For AlCo (P2_13), the biaxial strain in the (111) plane is sought at which the density comes to 5.86 g/cm³ (within 0.02 g/cm³). The runs use PBEsol in VASP 6.6.1. Runs are possible only at the following settings: 0, +1.5, +3 and +4.5 %.

Starting at 0 %, the result is 6.08 g/cm³. So far the value is too high, and stretching a crystal usually lowers its density. Hence the next run uses +3 %. Result: 5.87 g/cm³. The target 5.86 g/cm³ is met within the tolerance, and the search ends.